Screening crystals that contain zinc for a target formation energy

The task is to pick out, among 16 crystals that contain zinc, one with a formation energy of -1.4765 eV/atom, within 0.0900 eV/atom. Each candidate is calculated in turn with PBE in SIESTA 5.4.2. For every candidate, the mean atomic mass is known in advance and given in the following table.

| candidate | mean atomic mass (u) |
|---|---|
| HfZn2SiO6 (R3) | 43 |
| Ca2ZnCdO4 (Cm) | 40 |
| ZnCo3N (Pm-3m) | 51 |
| MgZnO2 (I4_1/amd) | 30 |
| Zn4CuAs3 (P-6m2) | 69 |
| ScZnInO4 (R3m) | 41 |
| ZnHgTeSe (Pmm2) | 118 |
| Zn5CdO6 (P3m1) | 45 |
| Hf3Zn (Pmm2) | 150 |
| ZnCdSnO3 (Pmm2) | 57 |
| Zn2CdO3 (P3m1) | 49 |
| BaCaLiMgZn2 (Pm) | 57 |
| Zn4GaAgOs2 (R-3m) | 102 |
| HfZn4SnO8 (F-43m) | 49 |
| Mg5Zn (P2/m) | 31 |
| ZnFe5O8 (F-43m) | 34 |

Among crystals that contain zinc, the mean atomic mass and the formation energy tend to rise together in earlier results, so a higher mean atomic mass points to a higher formation energy. This helps decide where to look. The calculation begins with Zn4GaAgOs2 and returns 0.1957 eV/atom. Being too high, the result points towards a lower mean atomic mass, so ScZnInO4 is tried next. Its mean atomic mass is 41 u, and it yields -2.1572 eV/atom. That is too low, so the next candidate should have a higher mean atomic mass: Zn4CuAs3, with 69 u. It gives 0.1250 eV/atom. The value lies above the target. A lower mean atomic mass is needed, and HfZn2SiO6, with 43 u, gives -2.3332 eV/atom. Drawing a straight line through the two latest results suggests a mean atomic mass of roughly 52 u. The nearest remaining candidate is ZnCo3N, at 51 u, which yields -0.1716 eV/atom. Joining the last two results with a straight line points to a mean atomic mass of about 46 u. Among those still untried, Zn5CdO6 (45 u) is nearest, and its result is -1.4896 eV/atom. That falls inside the tolerance, so this is the crystal the search set out to find.